**Searching among crystals that contain tantalum for a chosen volume per atom**

The aim is to find which of 10 crystals that contain tantalum has a volume per atom of 15.018 Å³, within 0.300 Å³. The volume per atom is calculated with PBEsol in the unnamed plane-wave code, one candidate at a time.

Each candidate's mean atomic mass, which is already available, is given in the table below.

```
candidate	mean atomic mass (u)
TaNb2Ru3 (P4/mmm)	111.66
TaRu6N7 (R-3)	63.24
ZrTaCu (I4mm)	111.91
TaNbSi2 (P-6m2)	82.51
TaInRu2 (Heusler)	124.48
TaW2Ge6 (C222)	109.38
ZrTaNbVC4 (R3m)	58.01
Ta5W5N12 (P321)	90.55
Ta2Al3Rh (P6_3/mmc)	90.96
TaNbW2 (P2/m)	160.38
```

Previous work on crystals that contain tantalum indicates that a higher mean atomic mass usually accompanies a larger volume per atom. This relation helps decide which candidate to try next.

Starting with Ta5W5N12, we obtain 10.599 Å³. The value is below the target. The next candidate therefore has a higher mean atomic mass: TaInRu2, at 124.48 u, gives 15.625 Å³. Joining the last two results with a straight line points to a mean atomic mass of about 120.38 u. Among those still untried, ZrTaCu (111.91 u) is nearest, and its result is 16.910 Å³. Against the rule of thumb, ZrTaCu gave a value further from the target. The mean atomic mass alone does not decide the outcome, and the search goes on. As the result exceeds the target, we turn to a crystal with a lower mean atomic mass, namely Ta2Al3Rh (90.96 u), which yields 15.063 Å³. This crystal meets the requirement, and the search is complete after four runs.